For HgTe (zinc blende), the pressure is sought at which the volume per atom equals 35.48 Å³ within a tolerance of 0.40 Å³. The calculations are done with PBEsol in the unnamed code. Calculations can be carried out only at the following settings: -2, -1, 0 and 30 GPa.

The first run, at 30 GPa, gives 25.13 Å³. With the value too low, the choice of the next setting follows from physics: pressure lowers the volume per atom. The run at 0 GPa gives 34.48 Å³. Drawing a straight line through the last two points puts the target near -3.2 GPa. The next run is therefore made at -2 GPa, the nearest available setting, and gives 36.44 Å³. A linear estimate from the last two results places the target at about -1.0 GPa. The closest setting available, -1 GPa, gives 35.37 Å³. The target is thus met within the tolerance, and the search concludes after four runs.